For AlGa2In3P6 (Cm), we looked for the strain along [100] under uniaxial stress at which the minimum direct gap was 0.94 eV, give or take 0.01 eV. We ran PBEsol in VASP at one setting after another. We could only run calculations at -1, 0, +1 and +2 %, so we limited the search to these settings.

We began with a run at +1 %, which gave 0.90 eV.

We were below the target and did not yet know the direction, so we tested −1 %. The result was 0.98 eV.

Using a linear estimate from the last two runs, we expected the target at about 0.0 %. The run at 0 %, the nearest available setting, gave 0.94 eV.

This was within the tolerance, so the search stopped here.